**Searching among point defects in crystals that contain antimony for a given defect formation energy**

In this exercise we look among 11 point defects in crystals that contain antimony for one with a defect formation energy of 0.64 eV, within 0.09 eV. The defect formation energy is calculated for one candidate at a time with LDA in CP2K 2026.2.

The table below lists the maximum shift of a host atom of every candidate, taken from earlier calculations.

```
candidate    crystal structure                                                              defect  max. shift of a host atom (Å)
AlGa5Sb2As4                 Cm                          As vacancy (site 2 of 4), cell of 23 atoms                          0.865
Sb2Te3                    R-3m                          Te vacancy (6-fold site), cell of 34 atoms                          0.134
Al2Ga3Sb4As               Imm2         Ga-on-Al antisite (next to 2 As and 2 Sb), cell of 50 atoms                          0.009
GeBi2Sb2Te7               P3m1                          Te vacancy (site 5 of 7), cell of 35 atoms                          0.338
Al3SbAs2                  Imm2                                        Sb vacancy, cell of 29 atoms                          0.652
Ge2SbAsTe5                P3m1                   As-on-Ge antisite (site 2 of 2), cell of 36 atoms                          0.066
BiSb3Te6                    Cm                                   Sb interstitial, cell of 31 atoms                          0.777
BiSbTeSe2                    –         Se vacancy (next to 1 Bi and 2 Sb), sheet, cell of 19 atoms                          0.130
Sb6Te7Se2                 C2/m                                   Sb interstitial, cell of 31 atoms                          1.129
GaGe2SbTe5                P3m1                                 Te-on-Ga antisite, cell of 36 atoms                          0.195
Bi3SbTe4SeS                  –  Sb-on-Bi antisite (next to 1 Se and 5 Te), sheet, cell of 20 atoms                          0.076
```

Earlier results for point defects in crystals that contain antimony show that those with a larger maximum shift of a host atom mostly have a higher defect formation energy, and we use this to guide the choice of candidates.

1. The first candidate is the Sb interstitial in BiSb3Te6, and the calculation gives 1.52 eV.
2. Since we are above the target, the next candidate should have a smaller maximum shift of a host atom. We choose the Sb vacancy in Al3SbAs2, whose maximum shift of a host atom is 0.652 Å, and get 3.28 eV.
3. The result for the Sb vacancy in Al3SbAs2 moved away from the target, against the rule of thumb, so the maximum shift of a host atom is not all that counts. We continue the search. Since we are above the target, the next candidate should have a smaller maximum shift of a host atom. We choose the As-on-Ge antisite in Ge2SbAsTe5, whose maximum shift of a host atom is 0.066 Å, and get 0.59 eV.

This is the crystal we wanted, found after three runs.